Out of 10 gold-doped crystals, we want the one with a maximum gap near the Fermi level of 0.33 eV, within 0.06 eV. Candidates are calculated in turn with PBEsol, using Quantum ESPRESSO 7.5.

Earlier calculations give the change in volume per atom of each candidate. The table below lists them.

| candidate | crystal structure | defect | change in volume (%) |
|---|---|---|---|
| CdS | R3m | Au-doped, −0.75% biaxial strain in the (111) plane, cell of 32 atoms | -0.5 |
| La2PbS4 | I-42d | Au-doped, cell of 28 atoms | 0.1 |
| CdTe | I-4m2 | Au-doped, +0.75% biaxial strain in the (001) plane, cell of 32 atoms | -0.9 |
| Cd2HgS3 | I-4m2 | Au-doped, cell of 30 atoms | -1.1 |
| BeF2 | P6_222 | Au-doped, cell of 27 atoms | 0.7 |
| Cd3HgS4 | P-43m | Au-doped, cell of 32 atoms | -0.9 |
| ScZnInO4 | R3m | Au-doped, cell of 28 atoms | 2.0 |
| TiZnO3 | R3c | Au-doped, cell of 40 atoms | 1.7 |
| Mg2TiGeO6 | R3 | Au-doped, cell of 40 atoms | 2.5 |
| ZnSnO3 | R3c | Au-doped, cell of 40 atoms | 1.7 |

Among gold-doped crystals, a larger change in volume per atom has mostly gone with a larger maximum gap near the Fermi level in earlier results. That guides which candidate we try.

The first candidate is Au-doped La2PbS4, and its maximum gap near the Fermi level comes out as 1.35 eV.

Too high, which points to a smaller change in volume per atom. Au-doped Cd2HgS3, at -1.1 %, gives 0.22 eV.

That is too low, so the next pick has a larger change in volume per atom: Au-doped CdTe, at -0.9 %. It gives 0.37 eV.

So this crystal is the one we were looking for.